Which of 8 crystals of four elements has a bulk modulus of 40.9 GPa, to within 2.0 GPa? We calculate the bulk modulus with PBE+D3(BJ) in CP2K, one candidate at a time.

We already have the mean nearest-neighbour distance for each candidate from previous calculations:

| candidate | structure | mean nearest-neighbour distance (Å) |
|---|---|---|
| GaIn2Sb2As | Imm2 | 2.63 |
| Al2GaInP4 | R3m | 2.38 |
| Cs5KTe2H2 | I4/mmm | 3.09 |
| Ga4SbPN2 | I-42m | 2.17 |
| In4SbAs2P | I-4 | 2.64 |
| K2AlInTe4 | I-42m | 2.91 |
| CdSnAsP | R3m | 2.55 |
| GaBSbAs | R3m | 2.23 |

The choice is guided by what earlier results show for crystals of four elements, namely that a larger mean nearest-neighbour distance mostly comes with a lower bulk modulus. The search begins with Cs5KTe2H2, which gives 13.1 GPa. To bring the value up, we pick In4SbAs2P, whose mean nearest-neighbour distance of 2.64 Å is smaller. This yields 52.4 GPa. That is too high, so next we take a crystal with a larger mean nearest-neighbour distance: K2AlInTe4, whose mean nearest-neighbour distance is 2.91 Å. It gives 22.3 GPa. It is worth recording where this search finishes. The bounds on the mean nearest-neighbour distance are 2.64 Å and 2.91 Å, fixed by the results so far and by the guiding rule, and no untried crystal falls between them. The best we managed was 52.4 GPa, for In4SbAs2P, after three runs in total.